At which pressure does the lattice parameter a of In3BP4 (P-43m) reach 5.524 Å, to within 0.002 Å? Calculations with PBEsol in ABINIT 10.8.3 answer this. Calculations are limited to 0, 0.5, 1, 1.5 and 2 GPa.

The first run, at 1 GPa, gives 5.513 Å. The value so far is too low. Since pressure usually shortens the lattice parameters, the next setting is 0 GPa, on the side this points to. It gives 5.535 Å.

A straight line through the two latest points meets the target at roughly 0.50 GPa. Next is 0.5 GPa, the nearest available, giving 5.524 Å. This lies close enough to the target of 5.524 Å, and the search stops after three runs.